At what pressure does the density of Sr2TaBiO6 (P4/mmm) come to 7.619 g/cm³, give or take 0.030 g/cm³? This search answers the question with PBE calculations run in VASP. Runs are available at 0, 3, 6 and 12 GPa and at no other settings.

The first run, at 6 GPa, gives 7.345 g/cm³. The value obtained so far is too low. Since pressure raises the density, the next run uses 12 GPa, which gives 7.612 g/cm³. With this result inside the tolerance, we stop after two runs.